Among 11 crystals of two elements, the search looks for one whose mean nearest-neighbour distance comes to 3.2661 Å, give or take 0.0600 Å, calculating candidates one by one with rev-vdW-DF2 in VASP. For every candidate, the mean atomic mass is known in advance and given in the following table.

| candidate | mean atomic mass (u) |
|---|---|
| LaB6 (Pm-3m) | 29.1 |
| As2S3 (Pnma) | 49.2 |
| PbTe (rock salt) | 167.4 |
| SiC (R-3m) | 20.0 |
| AlAg (P-3m1) | 67.4 |
| GeF2 (rutile) | 36.9 |
| PbS (P6_3/mmc) | 119.6 |
| CrCl3 (R-3) | 39.6 |
| SnC (wurtzite) | 65.4 |
| GaSe (R-3m) | 74.3 |
| YIn (CsCl type) | 101.9 |

Among crystals of two elements, the mean atomic mass and the mean nearest-neighbour distance tend to rise together in earlier results, so a higher mean atomic mass points to a larger mean nearest-neighbour distance. This helps decide where to look.

The calculation begins with SnC and returns 2.1905 Å.

Being too low, the result points towards a higher mean atomic mass, so PbTe is tried next. Its mean atomic mass is 167.4 u, and it yields 3.2577 Å.

This result is close enough to the target of 3.2661 Å, which makes this crystal the one sought.